## Finding the share of Si replaced by Ti that gives SiC (zinc blende) its wanted volume per atom

The task: find the share of Si replaced by Ti that gives SiC (zinc blende) a volume per atom of 12.49 Å³, within 0.10 Å³. We use PBEsol in VASP. Only the settings 0, 25, 50, 75 and 100 % are available for a run, and the search stays within them.

At 25 %, the first calculation yields 10.98 Å³. This is too low, and a single run does not show which way to go. A second run at 0 % gives 10.35 Å³. Drawing a straight line through the last two results, we expect the target at about 85 %. The closest setting we can use is 75 %, which yields 12.26 Å³. The direction is right, the step too small. At 100 %, further along, we obtain 12.87 Å³. Between 75 % and 100 %, which sit next to each other among the settings, the result crosses 12.49 Å³. Neither value lies within the tolerance, so the search ends without a match. 75 % gives the nearest result, 12.26 Å³. Interpolating linearly, the target falls at about 84 %.